Calculations with PBE in VASP 6.6.1 are used to find the pressure for which ZrTiPb2O6 (P4/mmm) attains a lattice parameter c of 8.120 Å, to within 0.008 Å. The settings considered here are restricted to 0, 3, 6, 9 and 12 GPa.

At 12 GPa, a value of 7.946 Å is obtained.

It is known that pressure usually shortens the lattice parameters. With the current value too low, the calculation was therefore repeated at 9 GPa, which yielded 7.983 Å.

From a straight line through the two most recent results, the target is expected at about -2.1 GPa. The run is made at 0 GPa, the nearest available setting, and gives 8.115 Å.

The result is therefore sufficiently close to the target of 8.120 Å, and no further runs were needed.